## Identifying a crystal with a given mean nearest-neighbour distance among crystals that contain hafnium

Using rSCAN in VASP 6.6.1, we calculated the mean nearest-neighbour distance for one candidate at a time in order to find which of 12 crystals that contain hafnium reaches 2.2219 Å within 0.0200 Å.

The candidates and their known mean atomic masses are listed in the table below.

| candidate | structure | mean atomic mass (u) |
|---|---|---|
| HfTi3O8 | C2/m | 38 |
| Sr2HfSnO6 | I4/m | 57 |
| BaSrHf2O6 | Amm2 | 68 |
| Zr2HfO6 | P-3m1 | 51 |
| HfSnSe4 | Cmmm | 102 |
| ZrHf2C3 | I4/mmm | 81 |
| HfSiC2 | R3m | 58 |
| Hf2SnPb3O9 | Amm2 | 83 |
| HfGeO4 | Cmmm | 53 |
| HfSnO4 | Cmmm | 60 |
| ZrHfSe2O2 | Pmm2 | 77 |
| HfSi3O8 | Cmmm | 33 |

Earlier data for crystals that contain hafnium suggest that the mean atomic mass and the mean nearest-neighbour distance vary together: where the mean atomic mass is higher, the mean nearest-neighbour distance is mostly larger as well. The choice of candidates followed this pattern.

For the first candidate, ZrHf2C3, the calculation gave 2.3107 Å.

Since the value was too high, ZrHfSe2O2 was calculated next, its mean atomic mass of 77 u being lower. The result was 2.2292 Å.

As the value lies within the tolerance, this is the crystal sought, found after two runs.